Among 13 crystals that contain arsenic, I looked for one with an effective electron mass of 0.687 mₑ, within 0.030 mₑ. I calculated the effective electron mass with PBE+D3(BJ) in VASP 6.6.1, one candidate at a time. Each candidate's band gap is known from earlier calculations and is given in the following table.

\begin{tabular}{lrr}
\hline
candidate & structure & band gap (eV) \\
\hline
AuAsP2Se7 & C2 & 0.4 \\
AsPS3 & P2\_1/c & 1.6 \\
Al6Sb3As2P & Cm & 0.5 \\
MoAsF & R3m & 1.1 \\
As5P3O12 & P1 & 3.0 \\
AsSI & Pnma & 1.3 \\
As4S3O3 & C2 & 2.1 \\
AsI3 & R-3 & 2.0 \\
AlAs & wurtzite & 1.7 \\
Sb3As5O12 & P1 & 3.2 \\
Al2AsNO8 & P222 & 2.8 \\
AlAsSe2S2 & P-4 & 1.2 \\
CaAsTe3 & R-3 & 0.8 \\
\hline
\end{tabular}

The choice of candidates follows earlier results for crystals that contain arsenic: there, those whose band gap is larger mostly have an effective electron mass that is larger as well.

The search began with AsSI, which gave an effective electron mass of 0.244 mₑ.

To bring the value up, I turned to a crystal with a larger band gap. That was Al2AsNO8, at 2.8 eV, which gave 0.692 mₑ.

With this result within the tolerance, the search is over after two runs, and this is the crystal I was after.